# Search over thickness of a film with (101) faces for a wanted mean nearest-neighbour distance in Mg4SiGe (P4/mmm)

Which thickness of a film with (101) faces brings the mean nearest-neighbour distance of Mg4SiGe (P4/mmm) to 2.733 Å within 0.001 Å? PBE runs in the unnamed plane-wave code decide it. Settings other than 3.6, 7.2, 10.9 and 14.5 Å cannot be run.

Start at 3.6 Å, giving 2.716 Å. With the first run at an end of the range and its value too low, only one direction is left. Running 10.9 Å gives 2.724 Å. Moving further the same way, to 14.5 Å: 2.733 Å. That meets the target of 2.733 Å within tolerance after three runs. Search complete.